### The uniaxial strain along z at which BaAg2GeS4 (I-42m) reaches the wanted minimum direct gap

In this part we want to find the uniaxial strain along z at which the minimum direct gap of BaAg2GeS4 (I-42m) reaches 1.18 eV, within 0.01 eV. To answer this we ran calculations with PBE in the unnamed plane-wave code. Our choice was restricted to the settings we could actually run, which were -3, -1.5, -0.75 and 0 %.

At 0 %, the result is 1.22 eV.

The value from the first run, at the extreme setting, was too high. With only one direction left to go, we moved on to -1.5 %. This run gave 1.15 eV.

From a straight line through the last two runs we expect the target at about -0.86 %. The nearest setting is -0.75 %, giving 1.18 eV.

This is close enough to 1.18 eV, and we are done after three runs.